Target density: a search among crystals of three elements

We are looking among 11 crystals of three elements for one with a density of 5.3 g/cm³, give or take 0.2 g/cm³. Candidates are calculated one by one with SevenNet-0 in SevenNet.

The table gives the mean atomic mass of each candidate, which is known in advance.

| candidate | mean atomic mass (u) |
|---|---|
| TiSiO4 (R3m) | 23.3 |
| Zr3GeO8 (R-3m) | 39.5 |
| Mg3B5C (Amm2) | 15.4 |
| TiTaN2 (P4/mmm) | 64.2 |
| VGeO4 (P-42_1m) | 31.3 |
| CaNi4O8 (R-3m) | 31.0 |
| NbAlO4 (Cmmm) | 30.6 |
| GaBiN2 (P3m1) | 76.7 |
| ZnSn2Te3 (P-3m1) | 114.3 |
| Ce2SO2 (P-3m1) | 68.9 |
| K2NaP (P6_3mc) | 33.0 |

Earlier results for crystals of three elements show that a higher mean atomic mass mostly goes with a higher density. We use that to guide the choice.

For the first candidate, TiTaN2, the density is 10.4 g/cm³. That is too high, so we move to a crystal with a lower mean atomic mass: Mg3B5C, at 15.4 u. It gives 2.8 g/cm³. Linear estimate from the last two results: a mean atomic mass of about 31.5 u. Among the candidates left, VGeO4 is closest (31.3 u) and gives 5.2 g/cm³. This is the crystal we were looking for, so the search stops after three runs.